Target: a mean nearest-neighbour distance of 2.3618 Å for ZnS (zinc blende), with a tolerance of 0.0005 Å. The setting to vary is the strain along [111] under uniaxial stress, and the calculations use MACE-MPA-0 in MACE. The settings available for the runs are -0.75, 0, +0.75 and +1.5 %, and no others.

The first run, at +0.75 %, gives 2.3605 Å.

Our value is too low, and stretching a crystal usually moves its atoms apart. The search therefore moves to +1.5 %, where we get 2.3621 Å. That result is close enough to the target of 2.3618 Å, and we stop after two runs.